To find out at which biaxial strain in the (001) plane the strain normal to the plane of Ge3SnSe4 (C2/m) equals 0.3 % to within 0.1 %, a series of r2SCAN calculations was run in GPAW 26.7.0. Only the settings -1, -0.5, +0.5 and +1 % were available for the runs.

At +0.5 %, the first calculation gives −0.4 %. It is known that a crystal that is stretched in a plane usually gets thinner across it. As the current value was too low, this pointed towards −1 %, and that run returned 0.6 %. Drawing a straight line through the last two results, the target would be reached at about −0.55 %. The closest setting available is −0.5 %, and it gives 0.3 %. As this falls within the allowed deviation from 0.3 %, the search stopped here, having taken three runs in total.